At what biaxial strain in the (001) plane does the mean nearest-neighbour distance of Co2SiGe (P2_1) come to 2.314 Å, within 0.001 Å? I answered this with PBEsol calculations in VASP 6.6.1. The calculations were limited to the settings -1, -0.5, 0, +0.5 and +1 %. Any answer therefore refers to one of these values rather than to a point in between.

Starting at 0 % gives a value of 2.321 Å. It is known that stretching a crystal usually moves its atoms apart. As the result up to this point was too high, this pointed towards -1 %, which gave 2.311 Å.

A straight line through the last two runs reaches the target at about -0.70 %. The nearest available setting is -0.5 %, which gives 2.316 Å. None of the available settings met the tolerance. The target, 2.314 Å, lies between the results for -1 % and -0.5 %, two neighbouring settings, and -0.5 % comes closest with 2.316 Å. Drawing a straight line between the two results gives an estimate of about -0.70 % for the target.